## Screening films that contain tellurium for a chosen minimum direct gap

The question is which of 12 films that contain tellurium has a minimum direct gap of 2.16 eV, within 0.08 eV. The minimum direct gap is calculated for one candidate at a time with PBEsol in VASP. The table below lists the mean nearest-neighbour distance for each candidate, taken from earlier calculations.

| candidate | crystal structure | film | mean nearest-neighbour distance (Å) |
|---|---|---|---|
| ZnCdTe2(11-20) | R3m | 4.4 Å | 2.612 |
| Zn2Te3O8(001) | C2/c | 11.5 Å | 1.914 |
| RuTe2(001) | Pa-3 | 12.8 Å | 2.578 |
| Zn2TeSe(100) | Pmn2_1 | 4.1 Å | 2.419 |
| Ge4SnTe4S(11-20) | R3m | 4.2 Å | 2.667 |
| Sn4Pb2Te3Se3(110) | P2/m | 7.6 Å | 2.828 |
| Mg2Zn2Te3S(010) | Cm | 8.5 Å | 2.479 |
| HgZnTe2(11-20) | P3m1 | 8.9 Å | 2.640 |
| BiSb3Te4Se2(010) | Cm | 4.2 Å | 2.698 |
| ZnCdHgTe3(11-20) | P3m1 | 6.7 Å | 2.684 |
| BaTeO3(001) | P2_1/m | 20.3 Å | 2.054 |
| MgCd2Te3(010) | Imm2 | 20.6 Å | 2.781 |

In earlier results for films that contain tellurium, those with a larger mean nearest-neighbour distance have mostly had a smaller minimum direct gap, and this guides the choice here. First up is MgCd2Te3(010), with a result of 1.46 eV. That is too low, so the next candidate should have a mean nearest-neighbour distance that is smaller: RuTe2(001), with 2.578 Å. It gives 0.26 eV. This is a step away from the target for RuTe2(001), which the rule of thumb did not predict, so the mean nearest-neighbour distance is not the whole story. The search continues with the remaining candidates. Being too low, this calls for a candidate with a mean nearest-neighbour distance that is smaller. BaTeO3(001), at 2.054 Å, gives 2.48 eV. That is too high, so the next candidate should have a mean nearest-neighbour distance that is larger: Zn2TeSe(100), with 2.419 Å. It gives 2.74 eV. The result for Zn2TeSe(100) moved away from the target, against the rule of thumb, so the mean nearest-neighbour distance is evidently not all that matters. The search continues regardless. As the result lies above the target, the search continues with Mg2Zn2Te3S(010), where the mean nearest-neighbour distance is larger at 2.479 Å, and obtains 2.23 eV. This is the one we were after, which ends the search after five runs.